# Crystals of space group Pm with a target formation energy: a computational search

The aim is to find, among 14 crystals of space group Pm, a crystal whose formation energy equals −0.9630 eV/atom to within 0.0500 eV/atom. Candidates are evaluated successively by PBEsol calculations with Quantum ESPRESSO 7.5.

Earlier calculations provide the mean nearest-neighbour distance for every candidate, as summarised in the following table.

```
candidate    mean nearest-neighbour distance (Å)
FeOsSb3As                                 2.4784
Al3BN4                                    1.7409
Pt3IrSi2Ge2                               2.4370
Sc2ZnSnN4                                 2.0488
Cd3HgSe4                                  2.6386
Al2GaAsN4                                 1.9125
TiW2MoGe8                                 2.5871
Ni3Pt3SiGe2                               2.3565
Ag3Au3Sn2                                 2.8655
ZrHfTiRuN4                                2.1306
Zr4Nb2C3N3                                2.2490
Na2TaNbO6                                 2.0363
Ca12AsP3N4                                2.4897
Al3In5Sb6P2                               2.5998
```

The choice of the next candidate is informed by earlier results for crystals of space group Pm, in which the formation energy tends to be higher where the mean nearest-neighbour distance is larger.

Calculation of the formation energy of Zr4Nb2C3N3, the first candidate, gives −1.3563 eV/atom. The value lies below the target. The next candidate, FeOsSb3As, has a larger mean nearest-neighbour distance of 2.4784 Å and gives −0.0647 eV/atom. A straight line through the last two results places the target at a mean nearest-neighbour distance of about 2.3189 Å. Among the remaining candidates, Ni3Pt3SiGe2 (2.3565 Å) comes closest and gives −0.4575 eV/atom. The search thus closes without a result. Within the framework of the guiding rule, the results indicate that the wanted crystal should have a mean nearest-neighbour distance from 2.2490 Å to 2.3565 Å, a range that contains none of the untried candidates. The closest result, obtained for Zr4Nb2C3N3, was −1.3563 eV/atom.